# The shear modulus of crystals of space group R3m: finding a suitable crystal

Which of 13 crystals of space group R3m has a shear modulus of 50 GPa, within 1 GPa? To answer this, we calculate the shear modulus of one candidate after another with LDA in CP2K. Earlier calculations provide the volume per atom for every candidate. These values are collected below.

| candidate | volume per atom (Å³) |
|---|---|
| Mo2TeSeS2 | 19.294 |
| Hg2TeSe | 31.000 |
| BP | 15.379 |
| Zn2TeSe | 24.559 |
| Si7Sn3 | 23.245 |
| GaInSeS | 24.259 |
| GaSe | 23.677 |
| Hg5Se2S3 | 26.091 |
| GaTlGe2Te2 | 28.602 |
| Cd2TeSe | 30.478 |
| GaAlSb2 | 28.093 |
| Al3GaSbAs3 | 23.755 |
| SbAsTe2Se | 27.385 |

Since earlier results for crystals of space group R3m show that a larger volume per atom mostly accompanies a lower shear modulus, we let the volume per atom guide the choice.

The first calculation, for Zn2TeSe, yields a shear modulus of 28 GPa.

The result falls short of the target. We therefore turn to BP, whose volume per atom is smaller at 15.379 Å³, and obtain 50 GPa.

With 50 GPa, BP meets the target of 50 GPa. The search required two runs.